The aim was to identify, among 12 crystals that contain ruthenium, a crystal whose basal-plane phonon-limited resistivity at 300 K is 25.16 μΩ cm to within 2.00 μΩ cm, with each candidate calculated in turn by PBEsol in the unnamed code. From earlier calculations, the Drude plasma energy is available for all candidates. These values are listed below.

```
candidate,structure,Drude plasma energy (eV)
PtRhRu2,P4mm,8.2
Ta3GaRu2,P4/mmm,4.2
Ta2CuRu,I4/mmm,5.7
CuRuW2,I4/mmm,5.1
Ta3Ru2W,P4/mmm,3.9
Al2CuRu3,P-3m1,4.7
Ti3AlRu2,P4/mmm,2.8
IrRu3,P-6m2,8.0
Al3NiIrRu,P4mm,4.6
LaRuSi,P4/nmm,3.6
Ti3Ru2W,P4/mmm,5.8
IrRu,P-3m1,8.0
```

For crystals that contain ruthenium, earlier results indicate that the basal-plane phonon-limited resistivity at 300 K is mostly lower where the Drude plasma energy is higher. We use this to guide the choice.

The first candidate is IrRu3, with a calculated basal-plane phonon-limited resistivity at 300 K of 7.07 μΩ cm. Being too low, this led us to a candidate with a lower Drude plasma energy, namely Ta2CuRu (5.7 eV), for which the calculation gives 26.01 μΩ cm. As this value agrees with 25.16 μΩ cm within the tolerance, this is the crystal sought, and the search ends here.